Among 11 films with (110) faces, we look for a band gap of 2.5 eV, allowing 0.2 eV. Candidates are calculated one after another with r2SCAN+rVV10 in the unnamed plane-wave code.

The table below lists the mean nearest-neighbour distance for every candidate, taken from earlier calculations.

\begin{tabular}{lrrr}
\hline
candidate & crystal structure & film & mean nearest-neighbour distance (Å) \\
\hline
YPO4(110) & I4\_1/amd & 12.2 Å & 1.67 \\
TiO2(110) & rutile & 12.9 Å & 1.86 \\
Cs2PtBr6(110) & – & 8 Å, Br at the surface & 2.75 \\
Y2Si2O7(110) & C2/m & 10.7 Å & 1.73 \\
HfO2(110) & P4\_2/mnm & 3.5 Å & 2.04 \\
Cs3AlF6(110) & Fm-3m & 13.0 Å & 2.14 \\
BP(110) & zinc blende & 16.1 Å & 1.94 \\
BeNi(110) & CsCl type & 3.7 Å & 2.21 \\
Hf2TiC3(110) & I4/mmm & 9.1 Å & 2.20 \\
Ba2YNbO6(110) & Fm-3m & 12.0 Å & 2.15 \\
SiGeO4(110) & I4\_1md & 6.5 Å & 1.75 \\
\hline
\end{tabular}

Earlier results for films with (110) faces show that those with a larger mean nearest-neighbour distance mostly have a smaller band gap, which guides our choice among them.

1. The first candidate is Cs2PtBr6(110), with a band gap of 1.8 eV.
2. The value is too low, and BeNi(110), having a smaller mean nearest-neighbour distance of 2.21 Å, is therefore examined. It gives 0.0 eV.
3. The result for BeNi(110) breaks the rule of thumb, a reminder that the mean nearest-neighbour distance is not the only factor. The search continues. Since the value falls short, we try TiO2(110), whose mean nearest-neighbour distance is smaller at 1.86 Å. It gives 2.5 eV.

This crystal is the one we were looking for, and the search ends here after three runs.